Here we look for a crystal among 11 crystals of space group Immm that contain nitrogen with a density of states near the Fermi level of 0.339 states/eV per atom, within 0.005 states/eV per atom, calculating the density of states near the Fermi level with PBE in VASP 6.6.1 candidate by candidate. From earlier calculations, the candidates have the following values of volume per atom.

| candidate | volume per atom (Å³) |
|---|---|
| Hf3CN2 | 12.0 |
| Zr2TiN3 | 11.4 |
| Ti3CN2 | 9.8 |
| Hf2NbN3 | 11.4 |
| Zr2Hf3N5 | 11.8 |
| W2MoN3 | 10.3 |
| HfTi2CN2 | 10.6 |
| ZrNb2N3 | 11.2 |
| Ti5CN4 | 9.7 |
| HfTi4N5 | 10.1 |
| Nb5C2N3 | 11.0 |

Earlier results for crystals of space group Immm that contain nitrogen show that those with a larger volume per atom mostly have a lower density of states near the Fermi level, which helps guide the choice.

The first candidate is Ti5CN4, and its density of states near the Fermi level comes out as 0.386 states/eV per atom. Since the result is above the target, a crystal with a larger volume per atom comes next. HfTi4N5, at 10.1 Å³, gives 0.419 states/eV per atom. Against the rule of thumb, HfTi4N5 ends up further from the target. Clearly the volume per atom is not the only thing that matters here, so the search continues. Since the result is above the target, a crystal with a larger volume per atom comes next. HfTi2CN2, at 10.6 Å³, gives 0.337 states/eV per atom. This crystal is within the tolerance, and the search is complete.